### Finding the pressure that gives GaAlN2 (R-3m) a chosen lattice parameter c

The question here is at which pressure the lattice parameter c of GaAlN2 (R-3m) reaches 14.4300 Å, within 0.0100 Å. I answered it with PBE calculations in CP2K. Results can be computed for 0, 3, 6 and 12 GPa, but not for any other setting.

The first run, at 0 GPa, gives 14.4911 Å. So far the result is too high. Since pressure usually shortens the lattice parameters, the next setting should be 3 GPa. The run with 3 GPa gives 14.4296 Å. This is within the tolerance. The search is complete. Interpolation between the runs suggests that 14.4300 Å is reached exactly at about 2.98 GPa.